### Locating a given Young's modulus among crystals of four elements

Calculations with PET-OMAD-S in UPET 0.3.1 are used to find, among 14 crystals of four elements, one whose Young's modulus equals 76.39 GPa within 10.00 GPa. One candidate is calculated at a time. Each candidate's mean nearest-neighbour distance has already been calculated. The values are given in the table below.

```
candidate   structure  mean nearest-neighbour distance (Å)
Zr5HfC3N3          Cm                                 2.29
BaMo2PbO8         I-4                                 1.92
LiYAuP2          Pmmm                                 2.54
AlGaIn4As6       P3m1                                 2.56
GaInCdTe4         I-4                                 2.69
MgZn3W4N8        C2/m                                 2.13
Ga6SbAs4P          R3                                 2.43
SrCuAuGe2       I-4m2                                 2.69
YSc2AlN4         C2/m                                 2.19
LaYV2O8           I-4                                 1.84
LuYGaN3          P3m1                                 2.28
SbAs3Te5Se         Cm                                 2.81
HfW2SnS8         C2/m                                 2.43
Cu2BiSbS4      Pmn2_1                                 2.33
```

For crystals of four elements, earlier results indicate that mean nearest-neighbour distance and Young's modulus mostly move in opposite directions. Candidates with a larger mean nearest-neighbour distance are therefore expected to have a lower Young's modulus.

The first candidate is YSc2AlN4, with a Young's modulus of 312.88 GPa. To bring the result down, a crystal with a larger mean nearest-neighbour distance is chosen, namely SbAs3Te5Se at 2.81 Å, and it yields 49.41 GPa. Too low, so the search moves to a smaller mean nearest-neighbour distance. GaInCdTe4, with 2.69 Å, gives 41.45 GPa. The result for GaInCdTe4 moved away from the target, contrary to the rule of thumb. The mean nearest-neighbour distance therefore does not determine the outcome alone. Since the result is below target, AlGaIn4As6 is chosen for its smaller mean nearest-neighbour distance of 2.56 Å. It gives 70.70 GPa. The result is close enough to 76.39 GPa, so this is the crystal that was looked for. The search took four runs.